## Search over biaxial strain in the (001) plane for a target density in Ta5Nb5Si6 (I-4)

Calculations with PBE in VASP 6.6.1 were run to find the biaxial strain in the (001) plane that brings the density of Ta5Nb5Si6 (I-4) to 9.601 g/cm³, within 0.010 g/cm³. At present, runs can be set up at 0, +0.8, +1.6 and +2.4 % only.

At 0 %, the first run gives 9.905 g/cm³. Because stretching a crystal usually lowers its density, a value that is too high calls for a move toward +1.6 %. The run there gives 9.706 g/cm³. From a linear estimate through the last two runs, the target lies at about +2.44 %. The closest setting, +2.4 %, gives 9.607 g/cm³. The target of 9.601 g/cm³ is met within the tolerance, and no further runs are needed.

For reference, the complete set of runs is tabulated here in chronological order.

```
strain (%)	density (g/cm³)
0	9.905
1.6	9.706
2.4	9.607
```